# Finding the pressure that gives RuMoN2 (P3m1) a chosen lattice parameter c

What pressure gives RuMoN2 (P3m1) a lattice parameter c of 11.072 Å, within 0.007 Å? r2SCAN calculations in the unnamed code provide the answer. Calculations are available only at 0, 5, 10, 15 and 20 GPa.

The search starts at 0 GPa, which gives 11.193 Å.

So far the result is too high, and pressure usually shortens the lattice parameters. The search therefore continues with 10 GPa, giving 11.107 Å.

By a straight line through the last two points the target lies at about 14.1 GPa. The run at 15 GPa, nearest to it, gives 11.075 Å.

That is close enough to 11.072 Å. The search needed three runs in all.